**Searching among crystals that contain scandium for a given band gap**

One at a time, 8 crystals that contain scandium are calculated with optB88-vdW in SIESTA 5.4.2 until one has a band gap of 4.418 eV, within 0.200 eV.

Earlier calculations give the volume per atom of each candidate:

| candidate | structure | volume per atom (Å³) |
|---|---|---|
| ScSbTe2Se | R3m | 29.471 |
| ScTaO4 | Cmmm | 12.052 |
| LaScO3 | R-3c | 13.430 |
| Sc2NbVSi4 | Pm | 16.261 |
| ScNbS4 | P2/m | 21.061 |
| ScAg2 | I4/mmm | 18.772 |
| ScVSi2 | Pmn2_1 | 15.666 |
| ScAlO3 | R32 | 10.321 |

In earlier results for crystals that contain scandium, volume per atom and band gap mostly move in opposite directions, a larger volume per atom coming with lower values of band gap. The next candidate is chosen accordingly.

The search starts with Sc2NbVSi4: 0.000 eV.

Too low. Moving to a smaller volume per atom, the next candidate is ScAlO3 (10.321 Å³), which yields 4.383 eV.

This crystal is the one looked for, found after two runs.